Which of 14 crystals that contain lead has a maximum zone-centre phonon frequency without LO shift of 725.3 cm⁻¹, to within 20.0 cm⁻¹? Candidates are calculated one after another with SevenNet-l3i5 in SevenNet.

The mean nearest-neighbour distance of each candidate is known from earlier calculations and is listed below.

| candidate | structure | mean nearest-neighbour distance (Å) |
|---|---|---|
| Ba2SnPbSe6 | P4/mmm | 2.8664 |
| AgPbOF | P4/nmm | 2.5167 |
| Fe2RuPb | Heusler | 2.7136 |
| TaAlPb2O6 | P4/mmm | 2.1106 |
| Hf2SnPb3O9 | P4/mmm | 2.2380 |
| Cu5AgPb2 | Amm2 | 2.6421 |
| K2CdPbCl6 | P4/mmm | 2.8669 |
| MgPbSb4O12 | P-31m | 2.0605 |
| BaSn2PbO6 | Pmm2 | 2.2111 |
| In2Pb2O5 | Ima2 | 2.1904 |
| Sr2RuPbO6 | P4/mmm | 2.1850 |
| CdPtPb | P4/nmm | 2.8808 |
| TaPb2BiO6 | Fm-3m | 2.2326 |
| Lu2Pb2O7 | C2/m | 2.1054 |

Among crystals that contain lead, earlier results indicate that a larger mean nearest-neighbour distance mostly goes with a lower maximum zone-centre phonon frequency without LO shift. The choice of candidates follows this trend.

The search begins with BaSn2PbO6, for which the calculated maximum zone-centre phonon frequency without LO shift is 633.2 cm⁻¹. With the value too low, Lu2Pb2O7 is chosen next for its smaller mean nearest-neighbour distance of 2.1054 Å. The calculation returns 712.8 cm⁻¹. With this result inside the tolerance, the crystal sought has been found after two runs.